### Determination of the strain along [0001] under uniaxial stress at which ZnSnO3 (R-3) attains a prescribed volume per atom

At which strain along [0001] under uniaxial stress does the volume per atom of ZnSnO3 (R-3) come to 11.424 Å³, within 0.006 Å³? Calculations with r2SCAN, carried out in VASP, are used to answer this. Runs are possible at -1, -0.5, 0, +0.5 and +1 %, and at no intermediate or other setting.

At 0 %, the first calculation yields 11.458 Å³.

It is known that stretching a crystal usually gives it more volume. As the value so far is too high, the next setting lies on the side this indicates, and the run at -0.5 % gives 11.425 Å³. The target is thus met within the tolerance, and the search concludes after two runs.